The goal is a mean nearest-neighbour distance of 2.0050 Å for MgZnO2 (P3m1), within 0.0010 Å. We vary the biaxial strain in the (0001) plane and calculate with PBE in VASP. Calculations are available only at 0, +1.2, +2.4 and +3.6 %.

The search begins at 0 %, with a result of 1.9960 Å.

So far the value is too low. The next setting is +1.2 %, chosen because stretching a crystal usually moves its atoms apart. It gives 2.0053 Å.

The result lies within the tolerance. The search ends after two runs.